The question here is at which pressure the mean nearest-neighbour distance of Cr3GaO (Pm-3m) comes within 0.0020 Å of 2.0594 Å. I answered it with PBE calculations in ABINIT. I can only run the calculation at the following settings: 0, 5, 10 and 15 GPa.

The first run, at 0 GPa, gives 2.0742 Å.

So far the value is too high. Since pressure usually brings the atoms closer together, I moved to 5 GPa, which gives 2.0585 Å.

This is within the tolerance, so I ended the search here.

Interpolated between the runs, the value of exactly 2.0594 Å lies at about 4.71 GPa.